## Tuning the mean nearest-neighbour distance of Ti4Al3Ga (Pmmm) by biaxial strain in the (010) plane

I want to know at what biaxial strain in the (010) plane the mean nearest-neighbour distance of Ti4Al3Ga (Pmmm) comes to 2.790 Å, within 0.001 Å, and I determine this from PBE calculations run in the unnamed code. Only the following settings can be run: 0, +0.5, +1 and +1.5 %.

At +1 % the result is 2.799 Å. The result lies above the target. To see which way the value moves, I made a second run at +1.5 %. It comes out at 2.790 Å. This is close enough to the target of 2.790 Å, and the search ends after two runs.